Exercise: at which pressure does the mean nearest-neighbour distance of CuAu2Sn (Heusler) reach 2.847 Å, within 0.003 Å? We answer this with calculations using rev-vdW-DF2 in CP2K. The runs can be done at 0, 2, 4 and 6 GPa. No other settings are possible.

The first setting is 0 GPa. The value there is 2.883 Å.

We have a value that is too high. It is known that pressure usually brings the atoms closer together. This points to 2 GPa as the next setting. That run gives 2.864 Å.

Fit a straight line to the last two points. The target falls at about 3.8 GPa. So the next run is at 4 GPa. It gives 2.847 Å.

That is within the tolerance, and no further run is needed.